This memo sets out a search for the share of Nb replaced by Ta giving NbAlO4 (Cmmm) a band gap of 1.68 eV within 0.02 eV, using PBEsol calculations in VASP 6.6.1. For this study, calculations are possible at 0, 25, 50, 75 and 100 % and at no other setting.

The initial run was made at 25 % and gave 1.49 eV. The value is below the target. With only one point the direction is unknown, so we tried 0 %, which gives 1.42 eV. Drawing a straight line through the two most recent results puts the target near 93 %. At 100 %, the closest available setting, the result is 1.81 eV. On a linear estimate the target lies at roughly 67 %, so the next run was at 75 %. It gives 1.67 eV. This is within tolerance of the target, so the search ends after four runs.